Selection among crystals that contain titanium by longitudinal speed of sound

Calculations with SevenNet-0 in SevenNet, performed for one candidate at a time, were used to find which of 12 crystals that contain titanium has a longitudinal speed of sound of 6.81 km/s, within 0.10 km/s.

The volume per atom of each candidate, known from earlier calculations, is listed in the following table.

| candidate | structure | volume per atom (Å³) |
|---|---|---|
| Ti3Al8W | Amm2 | 15.756 |
| Ti3Mo2 | R-3m | 16.074 |
| TiWSi2Ge2 | F222 | 14.758 |
| HfTiCN | P4/mmm | 11.098 |
| TiAl2O5 | Cmcm | 10.466 |
| Ti4Ru2CN | P-3m1 | 12.857 |
| TiCrN2 | P4/mmm | 9.334 |
| BaSrHfTiO6 | Pmm2 | 13.767 |
| TiTa4WC6 | C2/m | 10.959 |
| ZrHfTiSiO8 | P2 | 12.317 |
| La2Ti3MnO10 | I-4m2 | 12.939 |
| TiO2 | I4_1/amd | 11.740 |

Earlier results for crystals that contain titanium show that those with a larger volume per atom mostly have a lower longitudinal speed of sound, and this trend guided the choice of candidates. The first candidate, BaSrHfTiO6, gives a longitudinal speed of sound of 6.08 km/s. Next, ZrHfTiSiO8 was chosen for its smaller volume per atom of 12.317 Å³, since the previous value was too low. It yields 6.78 km/s. Since its value matches the target of 6.81 km/s within the tolerance, this crystal is the one that was looked for.